Search among films with (110) faces for a specified electron affinity

The aim is to find which of 15 films with (110) faces has an electron affinity of 4.0 eV, to within 0.1 eV. The electron affinity is calculated for one candidate at a time with HSE06@PBE in GPAW 26.7.0. The crystal structures were relaxed beforehand with r2SCAN, a different method from the one used for the values here.

The candidates and their band gap, as obtained in earlier calculations, are tabulated below.

```
candidate	crystal structure	film	band gap (eV)
Cs2SiF6(110)	Fm-3m	12.5 Å	8.47
MgGeP2(110)	I-42d	8.2 Å	1.77
Sr2SeS(110)	P4/mmm	15.5 Å	3.39
SnS2(110)	I-42d	11.7 Å	2.64
LaSO(110)	Cmce	8.0 Å	3.02
PbS(110)	rock salt	12.5 Å	1.70
Cd3SeS2(110)	Cmc2_1	18.8 Å	2.14
SiO2(110)	rutile	8.9 Å	5.68
Rb2SiF6(110)	Fm-3m	8.9 Å	8.63
AgInTe2(110)	I-42d	6.8 Å	1.63
LuPO4(110)	I4_1/amd	7.2 Å	6.33
Si3Ge(110)	Pmma	4.1 Å, H-capped	3.39
KCl(110)	rock salt	11.0 Å	5.59
CaC2(110)	I4/mmm	13.5 Å	2.76
BSbO4(110)	I4_1/amd	8.9 Å	3.37
```

Among films with (110) faces, a larger band gap has mostly gone with a smaller electron affinity in earlier results. This trend is used to choose which candidate to try.

First to be calculated is Cs2SiF6(110), with an electron affinity of 1.1 eV. Since the result is below the target, Sr2SeS(110) is chosen next for its smaller band gap of 3.39 eV. Its result is 1.8 eV. The result lies below the target. The next choice, AgInTe2(110), has a smaller band gap of 1.63 eV and gives 4.1 eV. That matches the target of 4.0 eV to within tolerance, so this crystal is the one sought, found after three runs.